## Searching crystals that contain germanium for a wanted effective hole mass

Which of 8 crystals that contain germanium has an effective hole mass of 3.928 mₑ, within 0.060 mₑ? We calculate the effective hole mass for one candidate at a time with PBEsol in VASP 6.6.1.

The following table summarises what earlier calculations tell us about the band gap of each candidate.

| candidate | structure | band gap (eV) |
|---|---|---|
| GePbTeSe | R3m | 0.40 |
| Si8GeSnC10 | R3m | 0.74 |
| CaGeS2 | R-3m | 1.50 |
| MgGeN2 | I-42d | 2.60 |
| Mg3Ge2O7 | Cmc2_1 | 3.15 |
| SiGe3Sn2N8 | Cm | 1.14 |
| HfSiGeSnO8 | Pm | 1.97 |
| Cs2GePbI6 | Fm-3m | 0.74 |

Within crystals that contain germanium, earlier results show the band gaps and effective hole masses mostly rising together, with a larger band gap usually meaning a larger effective hole mass. This is what guides our choice.

1. Starting with GePbTeSe, we get 0.113 mₑ.
2. Too low, so we move to a larger band gap and try Mg3Ge2O7 (3.15 eV). Its result is 3.917 mₑ.

This crystal meets the target of 3.928 mₑ within the tolerance, which ends the search after two runs.